Search across 12 crystals of space group P3m1. Target mean nearest-neighbour distance: 2.10 Å ± 0.02 Å. Each candidate is run with LAK in VASP 6.6.1.

The table lists the known mean atomic mass of each candidate.

| candidate | mean atomic mass (u) |
|---|---|
| KLiSO | 24 |
| Al2GaAs3 | 58 |
| Si5Ge7 | 54 |
| ScGaInN3 | 45 |
| GaIn2AsP2 | 73 |
| AlBSbP | 48 |
| AlInAsP | 62 |
| AlGaAsN | 46 |
| InNiAu2Sn | 137 |
| Al3SbAsP | 51 |
| TaWC | 126 |
| Al2InAs3 | 66 |

Among crystals of space group P3m1, earlier results link a higher mean atomic mass to a larger mean nearest-neighbour distance in most cases. The search uses this to pick the next candidate.

Starting point Al2InAs3, result 2.51 Å. This is too high, so a crystal with a lower mean atomic mass comes next: KLiSO, whose mean atomic mass is 24 u. It gives 2.08 Å. That matches the target of 2.10 Å, so this crystal is the answer. Search closed after two runs.